Goal: find the strain along [111] under uniaxial stress at which the band gap of BAs (zinc blende) reaches 1.14 eV, within 0.01 eV. We run PBE+D3 calculations in CP2K. The only settings we can calculate are 0, +1.2, +2.4 and +3.6 %.

We begin with 0 %, which yields 1.24 eV. At the extreme setting tried first, the value is too high, so only one direction is open. The next run takes +2.4 % and returns 1.18 eV.

Drawing a straight line through the last two points puts the target near +4.0 %. At +3.6 %, the nearest option, we obtain 1.15 eV. The value is close enough to 1.14 eV, so the search closes after three runs.